This section follows a search for the biaxial strain in the (110) plane that gives Sr2ZrHfO6 (I4/m) an in-plane stress of 7.548 GPa, within 0.900 GPa, the in-plane stress being calculated with PET-OMat-S in UPET. The search is confined to the settings -3, -1.5, +1.5 and +3 %, since these are the only ones at which a run can be made.

A first calculation at −3 % yields −12.046 GPa. It is known that more stretching needs more tensile stress. With the current value too low, this fixes the side on which the search must continue, and the run with −1.5 % returned −5.668 GPa. Taking the last two results as lying on a straight line gives an estimate of about +1.6 % for the target. The closest setting available is +1.5 %, where the calculation gives 4.960 GPa. Moving on in the same direction, as the last step did not go far enough, we reach +3 %, where the calculation gives 9.281 GPa. The search therefore stops here. The target value 7.548 GPa lies between the results for the adjacent settings +1.5 % and +3 %, but both miss it by more than the tolerance allows. The better of the two is +3 %, with 9.281 GPa, while a straight line through both results meets the target at approximately +2.4 %.